Problem: which of 14 crystals of three elements has a maximum zone-centre phonon frequency without LO shift of 292 cm⁻¹, within 50 cm⁻¹? The maximum zone-centre phonon frequency without LO shift is calculated with PBEsol in Quantum ESPRESSO, one candidate at a time.

From earlier calculations, the volume per atom of every candidate is known. The values are:

| candidate | volume per atom (Å³) |
|---|---|
| Si2As2O (Cmc2_1) | 19.709 |
| Al2Ru3Mo3 (R32) | 14.294 |
| CsAuTe (Pmma) | 38.274 |
| Sr2OsH6 (Fm-3m) | 11.931 |
| KBiO3 (cubic perovskite) | 15.086 |
| ZnGeN2 (R-3m) | 9.483 |
| Al3AsP2 (P3m1) | 21.222 |
| BaNaP (P-62m) | 27.583 |
| RuWO4 (Cmmm) | 10.732 |
| AlAuS2 (R-3m) | 19.062 |
| LaScO3 (Pnma) | 13.081 |
| CaFeH3 (cubic perovskite) | 8.289 |
| LaNbO4 (P-4m2) | 12.345 |
| LiNbO3 (Amm2) | 12.304 |

Earlier results for crystals of three elements show that those with a larger volume per atom mostly have a lower maximum zone-centre phonon frequency without LO shift. This guides the choice of the next candidate.

First candidate: KBiO3, with 556 cm⁻¹. To lower the result, AlAuS2 is taken next, with a larger volume per atom of 19.062 Å³. It gives 473 cm⁻¹. Linear estimate: volume per atom about 27.733 Å³. Nearest remaining candidate: BaNaP, 27.583 Å³. Result: 208 cm⁻¹. Since the value is below the target, we move to a smaller volume per atom and take Al3AsP2, whose volume per atom is 21.222 Å³. The result is 435 cm⁻¹. The search ends without a match. From the results so far and the rule that guided the search, the wanted crystal should have a volume per atom between 21.222 Å³ and 27.583 Å³, but none of the untried candidates falls in that interval. The closest result was that of BaNaP, at 208 cm⁻¹.